The search seeks, among 11 films with (11-20) faces, one with an ionisation energy of 6.033 eV to within 0.070 eV, calculating each candidate in turn with revPBE in SIESTA. All structures are those obtained by prior relaxation with PBEsol. From earlier calculations, the candidates have the following band gaps.

| candidate | crystal structure | film | band gap (eV) |
|---|---|---|---|
| Rb4PdPtC4(11-20) | P-3m1 | 10.7 Å | 1.22 |
| Si2Ge3Sn(11-20) | P3m1 | 4.1 Å, H-capped | 2.20 |
| LuYO3(11-20) | P3m1 | 3.6 Å | 3.20 |
| AgInTe2(11-20) | R3m | 6.6 Å | 0.19 |
| Tl3AsSe3(11-20) | R3m | 4.9 Å | 1.82 |
| GaAlN2(11-20) | P3m1 | 6.3 Å | 2.41 |
| Hf2SN2(11-20) | P6_3/mmc | 7.1 Å | 1.88 |
| VAlC2(11-20) | P6_3mc | 4.9 Å | 0.43 |
| Cd3TeSeS(11-20) | P3m1 | 4.3 Å | 2.38 |
| ZrZnO3(11-20) | R3c | 7.9 Å | 3.51 |
| GeTe(11-20) | R3m | 12.5 Å | 0.63 |

For films with (11-20) faces, earlier results indicate that the ionisation energy mostly rises with the band gap: a larger band gap usually means a higher ionisation energy. This informs the selection. Starting with Tl3AsSe3(11-20), the result is 4.271 eV. To raise the result, ZrZnO3(11-20), with a larger band gap of 3.51 eV, is calculated next: 6.032 eV. The search ends here, as this crystal fulfils the requirement.